We search among 12 crystals of space group P3m1 for a crystal with a mean nearest-neighbour distance of 2.764 Å, within 0.030 Å. We calculate the mean nearest-neighbour distance for one candidate at a time with PBEsol in VASP. The candidates and their known mean atomic mass are as follows.

```
candidate        mean atomic mass (u)
FeCoPd                           73.7
ZnCd2Hg3Te6                     138.1
InCuSe2                          84.1
CoNi2W2Si4                       72.9
GaCuSeS                          61.1
ZrSiGe2O8                        32.7
NbAlC2                           36.0
ScBSb2                           74.8
Ge11Sn                           76.5
Mg2Zn3CdSe6                      69.2
Co2Pt3Ru2Si2Ge2                 100.6
KAgB2H8                          14.7
```

We select candidates using earlier results for crystals of space group P3m1, in which a higher mean atomic mass mostly accompanies a larger mean nearest-neighbour distance.

The search begins with Mg2Zn3CdSe6, which yields 2.488 Å. To bring the value up, we move to Co2Pt3Ru2Si2Ge2, which has a higher mean atomic mass (100.6 u). Its result is 2.433 Å. Co2Pt3Ru2Si2Ge2 departs from the expected trend and moves the value away from the target. Other factors than the mean atomic mass play a role, and the search continues. Since the result is too low, the next candidate has a higher mean atomic mass. ZnCd2Hg3Te6 (138.1 u) gives 2.770 Å. The crystal thus meets the target of 2.764 Å, and no further candidate is needed.